### Effect of biaxial strain in the (010) plane on the mean nearest-neighbour distance of CsCdI2Cl (Pmmm), with a target value in view

At which biaxial strain in the (010) plane does the mean nearest-neighbour distance of CsCdI2Cl (Pmmm) reach 3.085 Å, within 0.001 Å? I answer this with PBE calculations in VASP 6.6.1. The settings I can compute are limited to -1, -0.5, 0, +0.5 and +1 %.

The first run, at +1 %, gives 3.095 Å. My current result is too high, and stretching a crystal usually moves its atoms apart. I therefore chose 0 % and obtained 3.088 Å. From a straight line through the last two points, the target lies at roughly −0.43 %. I use −0.5 % and get 3.085 Å. It matches the target of 3.085 Å within the tolerance. Search complete.